# Strain along [001] under uniaxial stress and the mean nearest-neighbour distance of CdO (rock salt)

Calculations with HSE06, performed in VASP 6.6.1, are used to determine the strain along [001] under uniaxial stress at which CdO (rock salt) attains a mean nearest-neighbour distance of 2.275 Å, within 0.007 Å. The setting can take only the values -4.5, -3, -1.5 and 0 %, and no others are available for calculation.

The search begins at -4.5 %, where the result is 2.255 Å. At this stage the result was too low. It is known that stretching a crystal usually moves its atoms apart. Accordingly, the search moved to -3 %, where the calculated value was 2.290 Å. The target value, 2.275 Å, falls between the results for -4.5 % and -3 %, which are neighbouring settings. Neither result lies within the tolerance, and the search therefore found no suitable setting. The setting -3 % comes closest, with 2.290 Å, and a linear estimate places the target near -3.6 %.